This search determines the strain along [1-100] under uniaxial stress that brings the transverse strain of HfNbCN (R3m) to -0.3 %, within 0.1 %. Calculations use LDA and are performed in VASP. Runs are available only at the following settings: -3, -1.5, +1.5 and +3 %.

Run 1, at +3 %: -0.7 %.

The current result is too low. It is known that a crystal that is stretched in one direction usually shrinks across it. Accordingly, +1.5 % is chosen next. Result: -0.4 %.

This meets the target: at +1.5 % the value is -0.4 %. The search used two runs.